**Finding the pressure at which VAlO4 (P-42_1m) reaches a target density**

The task is to find the pressure at which VAlO4 (P-42_1m) has a density of 4.11 g/cm³, to within 0.02 g/cm³. Calculations with PBEsol, performed in VASP, provide the answer. Runs are available at 0, 4, 8, 12 and 16 GPa and at no other settings.

Starting at 16 GPa, the value comes out as 4.45 g/cm³.

The value obtained so far is too high. Since pressure raises the density, the next run uses 8 GPa, which gives 4.29 g/cm³.

A straight line through the last two runs reaches the target at about -1.0 GPa. The nearest available setting is 0 GPa, which gives 4.10 g/cm³.

With this value the target of 4.11 g/cm³ is met within the tolerance, and the search is finished.